We look for the biaxial strain in the (0001) plane at which Cu3TeS3Cl (R3m) has a maximum zone-centre phonon frequency without LO shift of 319 cm⁻¹, within 1 cm⁻¹. All runs use SevenNet-0 in SevenNet 0.13.0. The available settings are limited to -1.6, -0.8, 0, +0.8 and +1.6 %.

The first run, at 0 %, gives 314 cm⁻¹. The value is too low. With one run the direction is unknown, so we try +0.8 %, which gives 310 cm⁻¹. A straight line through the last two results meets the target at about −1.00 %, so we run at the nearest available setting, −0.8 %, and get 319 cm⁻¹. That lies within tolerance of the target of 319 cm⁻¹. The search ends after three runs.